## Solution: tuning the Debye temperature of ScRu (CsCl type) through the share of Sc replaced by Ti

The task is to find the share of Sc replaced by Ti that brings the Debye temperature of ScRu (CsCl type) to 364.95 K within 7.00 K. I use PBEsol in Quantum ESPRESSO 7.5 for each run. The settings available to me are 0, 25, 50, 75 and 100 %, and nothing in between.

A first run at 75 % yields 478.01 K. Since the result is too high and a single run shows no direction, I add a run at 50 %. It yields 446.72 K. The direction was right, the step too small, so I try 25 % further on, which gives 414.18 K. Still not far enough. I move on to 0 % and obtain 365.53 K. With this I have met the target of 364.95 K after four runs.